## Finding the right isotropic strain for the pressure of NaF (rock salt)

The aim was a pressure of -1.1 GPa for NaF (rock salt), within 0.2 GPa, by adjusting the isotropic strain. All runs were PBE calculations in the unnamed plane-wave code. The calculations can only be run at -3, -2.5, -2, -1.5, -1, -0.5, +1, +1.5, +2, +2.5 and +3 %.

The first run, at +2.5 %, gave -2.8 GPa. So far the value had come out too low. As compressing the lattice raises the pressure, the sensible next step was +2 %, and that run gave -2.3 GPa. A linear estimate from the last two points puts the target at roughly +0.80 %, so the next run was at +1 %, the closest available setting, giving -1.2 GPa. That falls within the tolerance, so no further runs were needed.